## Among crystals that contain zinc, a crystal with the wanted formation energy

This search covers 12 crystals that contain zinc and looks for a formation energy of -0.44 eV/atom within 0.07 eV/atom, using PBE+U as implemented in VASP for one candidate after another. Earlier calculations give the volume per atom for each candidate, as listed below.

| candidate | structure | volume per atom (Å³) |
|---|---|---|
| EuZn2Sn2 | P4/nmm | 24.89 |
| Na2Mn4Zn2O7 | P4_2/mnm | 13.83 |
| ZnCrCdO4 | P4_322 | 11.96 |
| NbVZn2O7 | Ima2 | 12.86 |
| Mn3Zn2O8 | C2/m | 10.76 |
| Li4V3Zn3O12 | F222 | 10.45 |
| MnZnBi2O6 | R3 | 12.62 |
| LiZn2Cr3O8 | R-3m | 10.50 |
| Rb2Zn2FeO4 | C2/c | 16.51 |
| Eu2Zn3Ge | Pmc2_1 | 23.02 |
| Li2ZnFeF7 | Ima2 | 12.74 |
| Zn2Fe3NiO8 | R-3m | 10.95 |

To pick candidates we lean on earlier results for crystals that contain zinc: those with a larger volume per atom mostly have a higher formation energy. We start with Li4V3Zn3O12, which gives -2.14 eV/atom. Below target, so we go to Eu2Zn3Ge, whose volume per atom is larger at 23.02 Å³. Result: -0.39 eV/atom. This is close enough to the target of -0.44 eV/atom, and the search ends with this crystal after two runs.